To find a crystal with a band gap of 1.57 eV, within 0.10 eV, candidates from a set of 15 crystals that contain tellurium are calculated one by one. The calculations use mBJ in VASP. The calculations use structures that had first been relaxed with r2SCAN. The table below lists the mean atomic mass of each candidate, which was known before the search began.

```
candidate            mean atomic mass (u)
MgZn2Te3 (Imm2)                      89.6
Cd2Pb3Te2Se3 (C2/m)                 133.9
MnCdTe2 (Cm)                        105.6
ZnCdTe2 (P3m1)                      108.2
Cs4TeSe5 (Cm)                       105.4
Bi3AsTe5Se (Cm)                     141.9
HgCdTe2 (P3m1)                      142.1
Cd4TeSe3 (Cm)                       101.8
Sn2TeS3 (C2)                         76.9
Hg3TeSe2 (P6_3mc)                   147.9
GeSb2Te2Se2 (I-4m2)                 104.2
BaLiLaTeO6 (F-43m)                   50.7
MgSn2PbTe4 (P2/m)                   122.4
Zn4TeSe2S (Amm2)                     72.4
PdPtTe4 (P2_1/c)                    135.3
```

Among crystals that contain tellurium, earlier results suggest that the band gap mostly falls as the mean atomic mass rises. The search uses this to choose the next candidate.

1. The search starts with Bi3AsTe5Se, whose band gap turns out to be 0.81 eV.
2. To bring the result up, the search picks a crystal with a lower mean atomic mass: MgSn2PbTe4 (122.4 u). It gives 0.25 eV.
3. The result for MgSn2PbTe4 moved away from the target, against the rule of thumb. So the mean atomic mass is not all that counts, and the search continues. To bring the result up, the search picks a crystal with a lower mean atomic mass: MgZn2Te3 (89.6 u). It gives 2.66 eV.
4. Drawing a straight line through the last two points gives a mean atomic mass of roughly 104.4 u for the target, and the nearest remaining candidate, GeSb2Te2Se2 (104.2 u), yields 0.00 eV.
5. A linear estimate from the last two results places the target near a mean atomic mass of 95.6 u. The closest remaining candidate is Cd4TeSe3, at 101.8 u. It gives 1.61 eV.

This crystal fits the search, and no further candidates are needed.